The aim was to find the biaxial strain in the (0001) plane at which the band gap of SrCeO3 (P3m1) reached 3.538 eV, within 0.008 eV. This was answered with B3LYP calculations in VASP. These calculations used structures relaxed previously with PBE. No runs were possible between or beyond the listed settings, which were 0, +0.8, +1.6 and +2.4 %.

The run at 0 % came first and gave 3.698 eV. After the first run at an extreme setting gave a value that was too high, the search was limited to settings on one side. The result for +1.6 % was 3.594 eV. From the last two runs, a linear estimate pointed to about +2.46 %. At +2.4 %, the nearest setting available, the result was 3.540 eV. The result fell within the tolerance, and no further runs were needed.